## Finding the share of Ba replaced by Ca at which Ba3SrNb2O9 (P-3m1) reaches a given density

Calculations with r2SCAN+D3(BJ) in the unnamed code are used to find a share of Ba replaced by Ca for Ba3SrNb2O9 (P-3m1). At that setting, the density should equal 5.358 g/cm³ within 0.100 g/cm³. Calculations are available only at the following settings: 0, 33.3, 66.7 and 100 %.

We begin at 100 %. The result is 4.008 g/cm³. The value from the first run is too low. That run used the outermost setting, so nothing lies further in that direction. We therefore turn to 33.3 %, and obtain 5.363 g/cm³. The target of 5.358 g/cm³ is thus met. The search required two runs.